This section looks for the strain along [1-100] under uniaxial stress at which the minimum direct gap of Si3Ge3N8 (R-3m) comes to 1.603 eV (to within 0.010 eV). The calculations use PBEsol in VASP 6.6.1. Runs are possible at 0, +1.2, +2.4 and +3.6 % and at no other settings.

We begin at +2.4 %, which gives 1.489 eV.

The result falls short of the target, but it does not tell us which way to go. A second run at +1.2 % gives 1.571 eV.

The last step helped but did not reach the target. The next run, further along at 0 %, gives 1.644 eV.

The target of 1.603 eV lies between the results for 0 % and +1.2 %, which are neighbouring settings, yet neither result falls within the tolerance. The closer of the two is +1.2 %, with 1.571 eV. A straight line between the two results reaches the target at about +0.7 %.

The table below lists every run described above, in the order in which it was carried out.

```
strain (%)  minimum direct gap (eV)
2.4                           1.489
1.2                           1.571
0                             1.644
```